At which pressure does the volume per atom of ZrPtGe (half-Heusler) reach 18.826 Å³, within 0.060 Å³? Calculations with PET-OMAD-S in UPET answer this. Values are available at 0, 3, 6 and 12 GPa. Other settings have no entries.

At 0 GPa, the first run gives 19.223 Å³.

The value so far is too high. Since pressure lowers the volume per atom, the next run uses 3 GPa. It gives 18.858 Å³.

That is within the tolerance. In total the search took two runs.